Matching the mean nearest-neighbour distance of NaSrP (P-62m) to a goal through the share of Sr replaced by Ba

Using MACE-MPA-0 in MACE, we look for the share of Sr replaced by Ba that brings the mean nearest-neighbour distance of NaSrP (P-62m) to 3.0256 Å, with a tolerance of 0.0050 Å. The available settings are limited to 0, 33.3, 66.7 and 100 %.

Starting at 0 %, the result is 3.0157 Å. The first run already used a setting at one end of the range, and its result came out too low. That leaves only the settings on one side, so the next run uses 66.7 %, which gives 3.0659 Å.

Between 0 % and 66.7 % the value passes the target. Trying 33.3 %, inside that range, we get 3.0273 Å. This is close enough to the target, and no further runs are needed.